# Looking through crystals of three elements for a given minimum direct gap

So here's the problem: of 10 crystals of three elements, which one has a minimum direct gap of 4.9 eV, to within 0.2 eV? We'll compute the minimum direct gap one candidate at a time, with PBE+D3 in GPAW.

From earlier calculations, we already know the formation energy of each candidate:

```
candidate	structure	formation energy (eV/atom)
SiP2O7	P6_3/m	-2.2505
Al4Se3S	P3m1	-0.7619
GaCuCl4	P2/m	-0.8878
Al2SbP	P-4m2	-0.3329
LiHO	P4/nmm	-1.5890
ZnSiN2	R3m	-0.5100
CsSnI3	cubic perovskite	-1.2531
Al3SbAs2	P3m1	-0.3399
CdHgBr4	P-4m2	-0.8205
Mg3ZnS4	P4/mmm	-1.3185
```

Among crystals of three elements, a higher formation energy has mostly gone with a smaller minimum direct gap in earlier results, so we can use the formation energy as a guide.

Let's begin with CsSnI3. Its minimum direct gap is 0.3 eV.

We're under the target, so the next candidate should have a lower formation energy. SiP2O7 has -2.2505 eV/atom, and it comes out at 5.7 eV.

Since that's too high, we look for a higher formation energy. For LiHO (P4/nmm) the formation energy is -1.5890 eV/atom, and the result is 4.3 eV.

Think of it as an interval on the number line, from -2.2505 eV/atom to -1.5890 eV/atom. That's where the formation energy ought to be, given the results and the rule behind the search. Every untried candidate lies outside it. The nearest point we actually reached is LiHO (P4/nmm), at 4.3 eV, so the search ends there.